Exercise: choosing from crystals that contain oxygen by longitudinal speed of sound

The exercise asked which of 11 crystals that contain oxygen had a longitudinal speed of sound of 8.3 km/s, within 0.1 km/s. The longitudinal speed of sound was calculated with PBE in VASP 6.6.1, one candidate at a time. We already had the mean atomic mass for all candidates, as shown in the table.

```
candidate          structure  mean atomic mass (u)
LiNbO3                   R-3                  29.6
LuTaO4                  Cmmm                  70.0
Ba2SrHf3O9            P4/mmm                  69.4
Mg4SnPbO8              F-43m                  39.4
SrMoO3      cubic perovskite                  46.3
MgSiO3                   R-3                  20.1
ScInCdO4                 R3m                  48.0
Na2NbSbO6              Fm-3m                  35.7
MgZnSiO4                Imma                  26.0
Ca2GeO4                 Pbam                  31.0
TiO                    Pm-3m                  31.9
```

Among crystals that contain oxygen, earlier results showed that the longitudinal speed of sound was mostly lower where the mean atomic mass was higher. The search followed this trend.

We began with Na2NbSbO6 and obtained 8.1 km/s. The last value fell short of the target, so TiO, with its lower mean atomic mass of 31.9 u, was calculated next, giving 7.6 km/s. For TiO, the result went the wrong way despite the rule of thumb. Clearly mean atomic mass was not all that mattered, and the search continued. Since the value was below the target, the search moved to a lower mean atomic mass with MgZnSiO4, at 26.0 u, which gave 8.3 km/s. With the value inside the tolerance around the target of 8.3 km/s, this crystal was the answer, found after three runs.